Finding the pressure that gives AlCo (CsCl type) a target Fermi velocity

I searched for the pressure at which the Fermi velocity of AlCo (CsCl type) comes to 3.503 ×10⁵ m/s, with a tolerance of 0.020 ×10⁵ m/s, running AM05 in Elk 10.4.9. The structures were relaxed beforehand with PBE, not with the method used for these values. For this I'm restricted to runs at 0, 5, 10, 15 and 20 GPa.

I started at 0 GPa and got 3.107 ×10⁵ m/s. A run at one limit of the range gave a value that is too low. The search can only move inward from there. Next comes 10 GPa, with a result of 3.308 ×10⁵ m/s. A straight line through the last two runs reaches the target at about 19.7 GPa. The nearest setting I can use is 20 GPa, which gives 3.501 ×10⁵ m/s. That is within the tolerance, so I stopped there.